## Screening crystals with the zinc-blende structure for band gap

This entry seeks, among 15 crystals with the zinc-blende structure, one with a band gap of 0.4 eV, within 0.1 eV. The band gap is calculated for one candidate at a time with PBE in Elk 10.4.9. The table lists the candidates with their known mean atomic masses.

```json
[
  {"candidate": "AlAs", "mean atomic mass (u)": 51},
  {"candidate": "TaC", "mean atomic mass (u)": 96},
  {"candidate": "CuBr", "mean atomic mass (u)": 72},
  {"candidate": "TaGe", "mean atomic mass (u)": 127},
  {"candidate": "GaP", "mean atomic mass (u)": 50},
  {"candidate": "AgTe", "mean atomic mass (u)": 118},
  {"candidate": "SiC", "mean atomic mass (u)": 20},
  {"candidate": "CdTe", "mean atomic mass (u)": 120},
  {"candidate": "InSb", "mean atomic mass (u)": 118},
  {"candidate": "NbC", "mean atomic mass (u)": 52},
  {"candidate": "AlN", "mean atomic mass (u)": 20},
  {"candidate": "BP", "mean atomic mass (u)": 21},
  {"candidate": "BSb", "mean atomic mass (u)": 66},
  {"candidate": "SiGe", "mean atomic mass (u)": 50},
  {"candidate": "PdGe", "mean atomic mass (u)": 90}
]
```

Earlier results for crystals with the zinc-blende structure show that those with a higher mean atomic mass mostly have a smaller band gap. This guides the choice among the candidates. A first calculation, for InSb, yields 0.0 eV. With the result too low, TaC is chosen for its lower mean atomic mass of 96 u. It returns 0.0 eV. The value is below the target. A candidate with a lower mean atomic mass, CuBr at 72 u, gives 0.4 eV. This crystal matches the target of 0.4 eV and is the one that was looked for. The search ends after three runs.